# A target density among crystals of space group R-3m

Out of 10 crystals of space group R-3m, one with a density of 4.822 g/cm³ is sought, within 0.200 g/cm³. Each candidate is calculated in turn with PBE+D3(BJ) in VASP 6.6.1.

For each candidate, the mean atomic mass is already available:

```
candidate	mean atomic mass (u)
BiSbSe3	113.53
NiCl2	43.20
ScCl	40.20
Au4Si3	124.59
Sb2S3	67.94
MgCl2	31.74
Sb2TeS2	87.05
LiSbBr4	74.72
Sc2Te2Se	84.82
LiBiBr4	89.26
```

The search relies on a trend seen in earlier results for crystals of space group R-3m. Those with a higher mean atomic mass mostly have a higher density.

1. The first candidate is Au4Si3. Its density comes out as 11.904 g/cm³.
2. Since the value is too high, NiCl2 is chosen next for its lower mean atomic mass, 43.20 u. It gives 3.670 g/cm³.
3. The value lies below the target, so the next candidate needs a higher mean atomic mass. Sb2S3, with 67.94 u, gives 4.779 g/cm³.

This is the crystal the search was aiming for.